Sought is the one among 10 films with (001) faces whose ionisation energy equals 5.689 eV within 0.090 eV. Each candidate is calculated in turn with HSE06 using VASP. Geometries come from an earlier relaxation with PBEsol. The table below lists the band gap of each candidate, taken from earlier calculations.

```
candidate      crystal structure                              film  band gap (eV)
NaAgCl2(001)                   –           11 Å, Na at the surface            3.3
SiGe2H(001)                    –  10 Å, H-capped, H at the surface            1.7
NaBH4(001)              P4_2/nmc                            11.6 Å            6.9
PtSnS(001)                 P2_13                            12.2 Å            0.4
Mg2PbSe3(001)                  –            9 Å, Mg at the surface            0.9
CaTiO3(001)                 Pnma                            10.7 Å            4.3
HfTiTeO3(001)                  –            7 Å, Te at the surface            1.1
CsI(001)               rock salt                            11.4 Å            4.9
TaCuS3(001)                 Pnma                            11.7 Å            1.2
SnF2(001)               P4_12_12                            10.2 Å            3.9
```

Among films with (001) faces, a larger band gap has mostly gone with a higher ionisation energy in earlier results, and the search uses this as a guide. The first candidate is SiGe2H(001), with an ionisation energy of 4.957 eV. For SnF2(001), chosen for its larger band gap of 3.9 eV after a result that was too low, the calculation gives 6.149 eV. A straight line through the last two results puts the target at a band gap of about 3.1 eV. Of the candidates left, NaAgCl2(001) comes nearest (3.3 eV), and it gives 5.649 eV. Since the result falls within the tolerance of the target, this crystal is the answer and the search ends.